**Search over share of As replaced by P for a set transverse speed of sound of ScAs (rock salt)**

The question is which share of As replaced by P brings the transverse speed of sound of ScAs (rock salt) to 3.81 km/s, within 0.04 km/s. Calculations with PET-OMAD-S in UPET 0.3.1 answer it. The set of possible settings is limited to 0, 25, 50, 75 and 100 %.

First setting: 100 %. Result: 4.10 km/s. The first setting lay at the edge of the range. The resulting value was too high. The search could only continue in one direction. It continued with 75 %. The value there is 3.80 km/s. At 75 %, the result is 3.80 km/s. This meets the target of 3.81 km/s. The search took two runs.